**Determination of the thickness of a film with (100) faces required for a target ionisation energy in TeO2 (P2_12_12_1)**

For TeO2 (P2_12_12_1), the thickness of a film with (100) faces required to bring the ionisation energy to 5.9 eV, within 0.1 eV, was established by a series of PBEsol calculations with CP2K. The structures used here were obtained from a preceding relaxation with HSE06. No runs are possible at settings other than 4.3, 6.4, 8.6 and 10.7 Å.

At 10.7 Å, a value of 6.6 eV was obtained. The first run sat at the edge of the available settings and exceeded the target. The search therefore moved inward to 6.4 Å, where the result was 6.4 eV. The direction of the last step was correct, but a larger change was needed. At 4.3 Å, a value of 5.9 eV was found. Agreement within the tolerance was thereby reached after three runs, and the search was ended.